The task is to find which of 11 films with (10-10) faces has an electron affinity of 1.6 eV, within 0.1 eV. The electron affinity is calculated for one candidate at a time with PBEsol in GPAW 26.7.0. From previous calculations, the following values of the band gap are known for the candidates.

```
candidate          crystal structure              film  band gap (eV)
AlIn5N6(10-10)                  P31m            10.4 Å            0.6
SiGe(10-10)                 wurtzite  10.1 Å, H-capped            0.7
TaSiC2(10-10)                 P6_3mc             5.5 Å            0.2
AlN(10-10)                  wurtzite             8.1 Å            2.6
Ge(10-10)                        R-3   6.4 Å, H-capped            0.9
GaAs(10-10)                 wurtzite            13.8 Å            0.8
SnPb2Te2Se(10-10)              P-3m1            15.4 Å            0.4
NaSrAs(10-10)                  P-62m            20.2 Å            0.5
Ca2HN(10-10)                   P-3m1             6.0 Å            2.0
Sr2MgH6(10-10)                 P-3m1            18.7 Å            1.7
BP(10-10)                   wurtzite            16.5 Å            0.4
```

Earlier results for films with (10-10) faces show that those with a larger band gap mostly have a smaller electron affinity. This trend guides the choice of candidates here.

For BP(10-10), the first candidate, the calculation gave 4.5 eV. Too high. Following the rule of thumb, Ca2HN(10-10) was chosen next for its larger band gap of 2.0 eV, and it gave 1.6 eV. The result matches the target of 1.6 eV, so this is the crystal that was looked for. The search took two runs.